### In search of the right biaxial strain in the (100) plane: the mean nearest-neighbour distance of InGe2SbTe5 (Cm)

At which biaxial strain in the (100) plane does the mean nearest-neighbour distance of InGe2SbTe5 (Cm) reach 2.793 Å, within 0.001 Å? Calculations with PBE in Quantum ESPRESSO are used to answer this question. Calculations are available only at the following settings: 0, +1.5, +3 and +4.5 %.

At 0 %, the starting point, the calculation returns 2.817 Å. Since the first run already used an extreme setting and its result came out too high, there was no choice about the direction of the next step. That step was +1.5 %, with a result of 2.810 Å.

A straight line through the last two runs reaches the target at about +5.1 %. The nearest available setting is +4.5 %, which gives 2.793 Å. That is close enough to the target of 2.793 Å, so the search stops after three runs.